We search 10 crystals that contain zirconium for one with a formation energy of -2.0817 eV/atom, give or take 0.0700 eV/atom, running PBEsol in SIESTA 5.4.2 for one candidate at a time.

Earlier calculations give the volume per atom for each candidate, listed in the table below.

| candidate | volume per atom (Å³) |
|---|---|
| ZrHfIn2 (Pmc2_1) | 22.39 |
| ZrHf2Si3N8 (P1) | 11.61 |
| Sc2ZrN3 (P-3m1) | 11.41 |
| ZrSb2 (Fddd) | 22.99 |
| Sr2ZrTiO6 (P4mm) | 13.02 |
| Zr4HfC2N3 (R-3m) | 12.17 |
| ZrPt (CsCl type) | 18.14 |
| Zr3N (P6_322) | 17.81 |
| Zr2Ti3N5 (I4/mmm) | 10.51 |
| Zr4GeSb7 (Pm) | 23.13 |

Earlier results for crystals that contain zirconium show that those with a larger volume per atom mostly have a higher formation energy. This guides the choice of candidates.

The calculation for Zr4HfC2N3, our first pick, gives -1.7504 eV/atom.

The result lies above the target. Next is Zr2Ti3N5, whose volume per atom is smaller (10.51 Å³), and it yields -2.1114 eV/atom.

This crystal is the one the search looks for, so it stops here.